To pin down the share of Sb replaced by As at which Sn2Sb2Te4S (P-3m1) had a lattice parameter c of 17.03 Å, within 0.01 Å, a series of rev-vdW-DF2 runs was made in VASP 6.6.1. Only a fixed set of settings was available for the simulations: 0, 25, 50, 75 and 100 %.

At 25 %, the starting point, the result was 17.07 Å.

The first value was too high. Without knowing which way to move, we ran a second calculation at 50 %, which gave 17.01 Å.

The target of 17.03 Å lay between the results for 25 % and 50 %, two neighbouring settings, but neither came within the tolerance. The closer of the two was 50 %, at 17.01 Å. A straight line between the two results reached the target at about 42 %.